Screening crystals that contain tantalum by formation energy

Of 13 crystals that contain tantalum, I want the one whose formation energy is -0.44 eV/atom, within 0.09 eV/atom. Calculations with PBEsol in VASP are done for one candidate at a time.

The mean nearest-neighbour distance of each candidate is known from earlier calculations and is listed below.

<table>
<tr><th>candidate</th><th>mean nearest-neighbour distance (Å)</th></tr>
<tr><td>Ta2Nb3C5 (C2/m)</td><td>2.206</td></tr>
<tr><td>NaTaO3 (cubic perovskite)</td><td>2.138</td></tr>
<tr><td>Ta3NbC4 (Pm-3m)</td><td>2.222</td></tr>
<tr><td>TaVC2 (R-3m)</td><td>2.130</td></tr>
<tr><td>TaW3C2N2 (Cm)</td><td>2.182</td></tr>
<tr><td>TaAlNi2 (Heusler)</td><td>2.563</td></tr>
<tr><td>Ta2GeSnO8 (P-4m2)</td><td>2.054</td></tr>
<tr><td>Hf2TaGeO8 (Pmm2)</td><td>2.005</td></tr>
<tr><td>TaVPC (P-6m2)</td><td>2.204</td></tr>
<tr><td>TaFeSn2O6 (Fm-3m)</td><td>2.145</td></tr>
<tr><td>TaVO5 (Pmn2_1)</td><td>1.793</td></tr>
<tr><td>SrTaSbO6 (F-43m)</td><td>2.058</td></tr>
<tr><td>Ta3PtSi4 (Pm)</td><td>2.472</td></tr>
</table>

For crystals that contain tantalum, those whose mean nearest-neighbour distance is larger have mostly had a formation energy that is higher as well, according to earlier results. That guides which candidate comes next. TaVC2 is calculated first and gives -0.57 eV/atom. Since the value is too low, a larger mean nearest-neighbour distance is needed. TaFeSn2O6 has 2.145 Å and gives -1.71 eV/atom. The result for TaFeSn2O6 moved away from the target, against the rule of thumb, so mean nearest-neighbour distance is not all that matters. The search continues. Since the value is too low, a larger mean nearest-neighbour distance is needed. Ta3PtSi4 has 2.472 Å and gives -0.38 eV/atom. The search ends with Ta3PtSi4, which gives -0.38 eV/atom, close enough to -0.44 eV/atom, after three runs.